Here the task is to find the biaxial strain in the (110) plane that brings the in-plane stress of TiRu (CsCl type) to -4.767 GPa, with a tolerance of 0.700 GPa. The runs are done with PBE in VASP 6.6.1. I can only run the calculation at -1.6, -0.8, +0.8 and +1.6 %, so I will restrict the search to these settings.

Starting at +0.8 %, I find 2.730 GPa. The current result is too high. I use the fact that more stretching needs more tensile stress, so -0.8 % is the natural next step. It gives -3.093 GPa.

Drawing a straight line through the last two results, I expect the target near -1.26 %. I take the closest available setting, -1.6 %, and get -6.494 GPa. I end the search without a match. Settings -1.6 % and -0.8 % bracket -4.767 GPa, yet both miss it by more than the tolerance. I report -0.8 %, the closer one, with -3.093 GPa, and note that linear interpolation puts the target near -1.19 %.